# The Young's modulus of crystals of space group Pmm2 that contain arsenic and a search for a set value

Goal: a Young's modulus of 46.8 GPa, within 2.0 GPa, among 12 crystals of space group Pmm2 that contain arsenic. Candidates are calculated singly with PBEsol in the unnamed code.

Table: formation energy for each candidate, taken from earlier calculations.

| candidate | formation energy (eV/atom) |
|---|---|
| Al3BAsP3 | −0.3010 |
| GaIn3Sb3As | −0.0990 |
| AlGa3SbAsP2 | −0.3038 |
| Al3SbAsP | −0.3407 |
| Al5InAs6 | −0.3905 |
| In6Sb3AsP2 | −0.1012 |
| Al2Ga4AsP5 | −0.4399 |
| Al6Sb3AsP2 | −0.2730 |
| In3As2P | −0.1936 |
| AlGaSbAs | −0.2143 |
| Ga2In2Bi3As | 0.0224 |
| Al3InSbAsP2 | −0.3189 |

Earlier results hold a useful trend for crystals of space group Pmm2 that contain arsenic. Their Young's moduli mostly fall as their formation energies rise, so a higher formation energy points to a lower Young's modulus, and this guides the choice. Starting with Al5InAs6, the Young's modulus comes out as 94.5 GPa. This is too high, so the next candidate has a higher formation energy: GaIn3Sb3As, at −0.0990 eV/atom. It gives 60.5 GPa. Joining the last two results by a straight line gives a formation energy of about 0.0185 eV/atom. Among those left, Ga2In2Bi3As, at 0.0224 eV/atom, is nearest. Its result is 46.9 GPa. The match is within the tolerance, so the search over crystals is complete.